Here we look for the thickness of a film with (001) faces at which the minimum direct gap of AlN (rock salt) equals 3.877 eV, within 0.010 eV, based on r2SCAN calculations in VASP. Runs are available only at the following settings: 4, 6.1, 8.1 and 10.1 Å.

The first calculation is done at 4 Å and comes out at 3.567 eV. The search started at one end of the range of settings. That first value was too low, so the search has to head the other way. Trying 8.1 Å gives 3.845 eV. That moved in the right direction, though not far enough. The next run, at 10.1 Å, gives 3.874 eV. That is within the tolerance of the target, so the search ends after three runs in total.